Among 11 films with (111) faces, which one has a maximum atomic spin moment of 2.896 μB, to within 0.100 μB? Each candidate is calculated in turn with PBE, using CP2K 2026.2. The crystal structures had been relaxed with PBEsol before these calculations were carried out.

The following table gives the density of states near the Fermi level for each candidate, as found in earlier calculations.

| candidate | crystal structure | film | DOS within 0.2 eV of the Fermi level (states/eV per atom) |
|---|---|---|---|
| MnNi3(111) | Cu3Au type | 8.1 Å | 0.96 |
| La2MnAl3Ga3(111) | – | 10 Å, Al at the surface | 0.57 |
| Ti4V2Ni3(111) | – | 10 Å, V at the surface | 1.99 |
| La2MnGa3Ge3(111) | – | 10 Å, Ge at the surface | 0.31 |
| GaNi3(111) | Cu3Au type | 8.1 Å | 0.93 |
| La2MnGa3Cd3(111) | – | 10 Å, Cd at the surface | 0.93 |
| Fe3Ge(111) | Cu3Au type | 4.2 Å | 1.04 |
| Fe3Ni2Pt3(111) | – | 8 Å, Pt at the surface | 0.77 |
| FeCo3(111) | Cu3Au type | 4.0 Å | 1.29 |
| Fe6AuPt(111) | – | 8 Å, Au at the surface | 1.09 |
| Ni3Pt(111) | Cu3Au type | 4.2 Å | 1.60 |

Previous work on films with (111) faces shows that a higher density of states near the Fermi level mostly comes with a smaller maximum atomic spin moment, which gives us a sensible order in which to try the candidates.

The search begins with La2MnGa3Cd3(111), for which the result is 3.549 μB.

Since the value is too high, we try Fe6AuPt(111), whose density of states near the Fermi level is higher at 1.09 states/eV per atom. The result is 2.892 μB.

Fe6AuPt(111) gives 2.892 μB, which meets the target of 2.896 μB. That completes the search after two runs.